We search 14 crystals that contain lanthanum for a formation energy of -3.297 eV/atom, within 0.100 eV/atom. Candidates are calculated one by one with PBEsol in VASP 6.6.1.

Earlier calculations give the volume per atom of each candidate:

```
candidate      structure  volume per atom (Å³)
La4Sb3P            Pm-3m                  31.9
LaNdAg2O4          I-4m2                  15.7
La2TeSO2            Aem2                  20.7
La3Y3TaNbS14          P1                  22.6
La3YTi4O12         Im-3m                  11.8
KLaRu2O6            Amm2                  12.0
LaYRu6Sn4         P6/mmm                  19.3
La3Sc2TiO9          Cmmm                  12.8
LaCdPd             P-62m                  23.0
K2LaAlTe4           C2/m                  33.9
La6AlSn           P4/mmm                  29.8
La3Mg         Cu3Au type                  31.7
Sr2LaNbO6          Fm-3m                  15.7
NaLaZr2O6           Pmm2                  13.9
```

Earlier results for crystals that contain lanthanum link the two properties: a larger volume per atom usually means a higher formation energy. We use this to choose. Starting with La3Y3TaNbS14, we obtain -1.745 eV/atom. That is too high. So we take a crystal with a smaller volume per atom: La3Sc2TiO9, at 12.8 Å³. It gives -3.407 eV/atom. The last two results, joined by a straight line, point to a volume per atom of about 13.4 Å³. Nearest among the remaining crystals is NaLaZr2O6, with 13.9 Å³. Its result is -3.260 eV/atom. So this crystal is the one. The search took three runs.